## Target volume per atom among crystals that contain calcium

Among 17 crystals that contain calcium, one with a volume per atom of 29.7 Å³ ± 0.7 Å³ is to be found. PET-MAD-S 1.6 calculations in UPET are made for one candidate at a time. For each candidate, the mean atomic mass is known beforehand. These values are listed here.

| candidate | structure | mean atomic mass (u) |
|---|---|---|
| SrCaPt10 | P6/mmm | 173.21 |
| CaHgF4 | P4/mmm | 52.78 |
| CaLiAlF6 | P312 | 20.89 |
| CaCdPF | P4/nmm | 50.62 |
| CaCd2As2 | P-3m1 | 82.95 |
| CaPd2Ge2 | I4/mmm | 79.64 |
| CaNi2P2 | I4/mmm | 43.88 |
| CaTiF6 | Fm-3m | 25.24 |
| CaCd2Sb2 | P-3m1 | 101.68 |
| CaTlBi | half-Heusler | 151.15 |
| CaZnCu4 | Cmmm | 59.94 |
| CaZn4Cu | Cmmm | 60.86 |
| CaAlAs | P3m1 | 47.33 |
| CaAl2C2 | P2/m | 23.61 |
| CaAl4PbTe8 | P422 | 98.29 |
| SrCaCd4Sb4 | C2/m | 106.44 |
| BaCaCd2Si2 | Pmm2 | 76.40 |

The candidates were chosen with the help of a trend seen in earlier results for crystals that contain calcium: where the mean atomic mass is higher, the volume per atom is mostly larger as well.

A first calculation for CaAlAs yields 24.3 Å³.

Since the value is too low, a higher mean atomic mass is looked for. CaPd2Ge2 (79.64 u) is chosen and gives 18.8 Å³.

The result for CaPd2Ge2 moved away from the target, against the rule of thumb, so the mean atomic mass is not all that counts. The search is continued. With the result below the target, CaTlBi is calculated next, as its mean atomic mass of 151.15 u is higher. This yields 34.9 Å³.

Since the value is too high, a lower mean atomic mass is looked for. SrCaCd4Sb4 (106.44 u) is chosen and gives 29.8 Å³.

This crystal matches the target of 29.7 Å³ within the tolerance and is taken as the result of the search.